The target is a mean nearest-neighbour distance of 2.166 Å, within 0.030 Å, among 11 crystals that contain tin. Calculations with rev-vdW-DF2 in VASP were done for one candidate at a time. Below is a table of the candidates with their mean atomic mass, which is already known.

\begin{tabular}{lr}
\hline
candidate & mean atomic mass (u) \\
\hline
MgSnO2 (P2\_1/m) & 43.8 \\
Ge4Sn4SeS7 (P1) & 66.8 \\
SnPbAs2 (R3m) & 118.9 \\
Hg3SnS4 (P4/mmm) & 106.1 \\
TaSnSe4 (P-3m1) & 102.6 \\
ZnGe2SnO4 (I4mm) & 49.2 \\
Si4SnPbC4 (R3m) & 48.6 \\
Pt3SnTe8 (C2/m) & 143.7 \\
HfSn3Se5S3 (P3m1) & 85.5 \\
Cd2SnTeSe2 (P3m1) & 104.8 \\
SiGeSn2 (R3m) & 84.5 \\
\hline
\end{tabular}

Among crystals that contain tin, previous results show that the mean nearest-neighbour distance is mostly larger where the mean atomic mass is higher, so the choice was guided by the mean atomic mass. The search started with Si4SnPbC4, giving a mean nearest-neighbour distance of 2.031 Å. The result falls short of the target, so Ge4Sn4SeS7 was chosen for its higher mean atomic mass (66.8 u). It gives 2.520 Å. The last two results give a linear estimate of about 53.6 u for the mean atomic mass. Among those left, ZnGe2SnO4 comes nearest at 49.2 u, and its result is 2.071 Å. The search therefore ended without a match. On the basis of the results so far and the rule guiding the search, the crystal being sought should have a mean atomic mass between 49.2 u and 66.8 u, yet none of the untried candidates falls within that range. The closest result was that of ZnGe2SnO4, at 2.071 Å.